Finding a crystal with a given volume per atom among crystals of space group P-6m2

The aim is to identify, among 14 crystals of space group P-6m2, one with a volume per atom of 14.1 Å³ (within 0.7 Å³), calculating candidates one after another with PBE in VASP.

Each candidate's mean atomic mass, known before the search, is shown below.

```
candidate  mean atomic mass (u)
NaTbC                      64.6
RbNbTe2                   108.4
SiGe5                      65.2
NaLiB2                     12.9
Be2SeO2                    25.8
Ga2BSb3                    85.9
NaRhTe                     84.5
ScPt3S                    132.5
NbMo3Te8                  116.8
LiSi2B3                    15.9
SnSe4                      86.9
PdWSe4                    101.0
Ti5Si                      44.6
GaAs2                      73.2
```

In earlier results for crystals of space group P-6m2, a higher mean atomic mass usually came with a larger volume per atom. Candidates were selected with this in mind. Calculation starts with NbMo3Te8, which gives 27.4 Å³. As the value is above the target, Ti5Si is chosen next for its lower mean atomic mass of 44.6 u, and it gives 16.2 Å³. Joining the last two results by a straight line gives an estimated mean atomic mass of about 31.1 u, and Be2SeO2, with 25.8 u, is the closest candidate left. Its result is 12.7 Å³. No crystal meeting the criterion was found. Taken together, the computed results and the search rule place the required mean atomic mass between 25.8 u and 44.6 u, and none of the candidates not yet computed lies in this window. The nearest value obtained was 12.7 Å³, for Be2SeO2.